Here the aim is to find, among 14 crystals of space group R-3m, one with a volume per atom of 22.83 Å³, within 0.60 Å³. The calculations use PBE in VASP and cover one candidate at a time. The candidates and their known values of mean atomic mass are shown below.

| candidate | mean atomic mass (u) |
|---|---|
| Al2Ni3Cu3 | 52.59 |
| Ni3RuSi8 | 41.82 |
| IrMo | 144.09 |
| RbLuO2 | 73.11 |
| Sm2Mn15Ni2 | 65.38 |
| LiErSe2 | 83.04 |
| Ce2Zn17 | 73.25 |
| SnPb4S5 | 110.78 |
| NaBiO2 | 65.99 |
| Sn2SbBr | 109.77 |
| La2Zn17 | 73.12 |
| Ho2Zn9Co6Ge2 | 74.59 |
| TiCo2RuSi4 | 47.39 |
| Sc7InN8 | 33.85 |

Earlier work on crystals of space group R-3m gives a rule. A higher mean atomic mass mostly means a larger volume per atom. The search follows this rule. Sn2SbBr is the first candidate. Its volume per atom is 32.32 Å³. The value is too high. So the search moves to a lower mean atomic mass. The next candidate is Sm2Mn15Ni2 (65.38 u), which gives 13.35 Å³. By a linear estimate, the target needs a mean atomic mass of about 87.56 u. Among the remaining crystals, LiErSe2 is closest (83.04 u). It gives 23.08 Å³. With 23.08 Å³, LiErSe2 meets the target of 22.83 Å³. In total, three runs were needed.